The aim is to find the pressure at which the maximum atomic spin moment of SrRuO3 (cubic perovskite) reaches 0.96 μB, within 0.01 μB. Calculations with PBEsol in SIESTA answer this. The atomic positions and cell shapes were taken from a prior PBE relaxation. The set of possible settings was limited to 0, 2.5, 5, 7.5 and 10 GPa.

The starting point is 0 GPa. It gives 1.01 μB. Since the first setting lies at one end of the range, a result that is too high leaves only one side open. The search moves to 5 GPa. This run gives 0.93 μB. Fitting a straight line to the last two runs points to about 3.1 GPa. We take 2.5 GPa as the nearest option. The result is 0.96 μB. This is close enough to the target value of 0.96 μB. The search therefore ends.